Among 9 crystals that contain magnesium, we look for a minimum direct gap of 3.668 eV, within 0.300 eV. Calculations with HSE06 in VASP 6.6.1 handle one candidate at a time. The geometries used here were relaxed in advance with PBEsol. For every candidate, the mean atomic mass is already known:

```
candidate,mean atomic mass (u)
MgHg2Te2Se (Imm2),127
Mg3ZnO4 (Pm-3m),25
MgCdTeSe (Pmm2),86
MgGeAs2 (I-42d),62
MgSnO3 (I4/mcm),38
MgScS2I (I-4m2),52
MgCd3O4 (Amm2),53
KMgF3 (cubic perovskite),24
MgF2 (rutile),21
```

Earlier results for crystals that contain magnesium show a pattern. Those with a higher mean atomic mass mostly have a smaller minimum direct gap. That helps steer the search.

The first calculation is for MgF2. It yields 9.343 eV. That is too high, so the next candidate should have a higher mean atomic mass. The choice is MgCdTeSe, whose mean atomic mass is 86 u. It gives 2.092 eV. By a linear estimate, the target sits at a mean atomic mass of about 72 u. The best match left is MgGeAs2, whose mean atomic mass is 62 u. The calculation gives 1.504 eV. The guide misleads here. The result for MgGeAs2 moved away from the target, showing that the mean atomic mass is not everything. We keep going. We are below the target. The next crystal, MgSnO3, has a lower mean atomic mass (38 u) and gives 3.466 eV. This crystal matches 3.668 eV closely enough. The search is over.